The task is to find, among 13 crystals of four elements, one with a transverse speed of sound of 1.283 km/s ± 0.080 km/s. The candidates are calculated one after another with PBE in GPAW.

For each candidate, the table lists the volume per atom obtained in earlier calculations.

<table>
<tr><th>candidate</th><th>structure</th><th>volume per atom (Å³)</th></tr>
<tr><td>Zn2HgTeSe2</td><td>P3m1</td><td>27.742</td></tr>
<tr><td>KTaAg2S4</td><td>I-42m</td><td>26.196</td></tr>
<tr><td>Zn2HgTe2Se</td><td>I-4m2</td><td>29.539</td></tr>
<tr><td>ZnCdSn2O6</td><td>R3</td><td>12.603</td></tr>
<tr><td>BeCd2Se2S</td><td>Imm2</td><td>23.626</td></tr>
<tr><td>K2Ca2SbAs</td><td>P4mm</td><td>36.720</td></tr>
<tr><td>BaScGeH</td><td>P-6m2</td><td>23.068</td></tr>
<tr><td>K2NbSbO6</td><td>Fm-3m</td><td>12.898</td></tr>
<tr><td>Li3LaSeC</td><td>P3m1</td><td>16.081</td></tr>
<tr><td>Cs2GaAgF6</td><td>Fm-3m</td><td>18.154</td></tr>
<tr><td>AlGaSbAs</td><td>P3m1</td><td>26.684</td></tr>
<tr><td>Sr2TiPbO6</td><td>P4mm</td><td>14.389</td></tr>
<tr><td>TaMnAlRh</td><td>F-43m</td><td>14.210</td></tr>
</table>

For crystals of four elements, earlier results suggest that a larger volume per atom usually comes with a lower transverse speed of sound, so the choice follows that trend.

We start with Sr2TiPbO6, which gives 2.730 km/s.

The value is too high. Moving to a larger volume per atom, we calculate KTaAg2S4, whose volume per atom is 26.196 Å³, and obtain 1.255 km/s.

This matches the target of 1.283 km/s within the tolerance. The crystal sought has been found.